Search over strain along [100] under uniaxial stress for a set mean nearest-neighbour distance of HfTiSi4 (Amm2)

The question is which strain along [100] under uniaxial stress brings the mean nearest-neighbour distance of HfTiSi4 (Amm2) to 2.5506 Å, within 0.0010 Å. Calculations with PBE in VASP answer it. The available settings are -0.75, 0, +0.75 and +1.5 %. No others can be run.

Run one is at 0 %. It gives 2.5373 Å. So far the result is too low. Since stretching a crystal usually moves its atoms apart, the next setting is +0.75 %. It gave 2.5440 Å. A straight line through the last two runs reaches the target near +1.49 %. The nearest available setting is +1.5 %. It gives 2.5508 Å. This is close enough to 2.5506 Å. The search is complete.